# Looking through crystals of three elements for a set minimum direct gap

The task is to find, among 10 crystals of three elements, one with a minimum direct gap of 1.5 eV, give or take 0.1 eV. Each candidate is calculated in turn with LDA in CP2K 2026.2.

The following table shows the formation energy of each candidate. These values come from earlier calculations.

| candidate | structure | formation energy (eV/atom) |
|---|---|---|
| Rb2SnCl6 | Fm-3m | -1.71 |
| YGaN2 | I4_1/amd | -1.16 |
| Sc2InN3 | P-3m1 | -1.58 |
| Sc2InN3 | Immm | -1.57 |
| MgTiO3 | C2/m | -3.14 |
| Ga4As3P | Pc | -0.35 |
| KScO2 | R-3m | -3.13 |
| B2PN | C2/m | -0.38 |
| B4AsN3 | P-6m2 | -0.02 |
| SnPb3Te4 | P4/mmm | -0.34 |

Past calculations on crystals of three elements point to a trend. A higher formation energy mostly comes with a smaller minimum direct gap. This guides the choice of candidates. First up is KScO2, with a result of 3.9 eV. The result is too high. The next pick is YGaN2, with a higher formation energy of -1.16 eV/atom. It returns 1.6 eV. YGaN2 meets the target with 1.6 eV. That took two runs.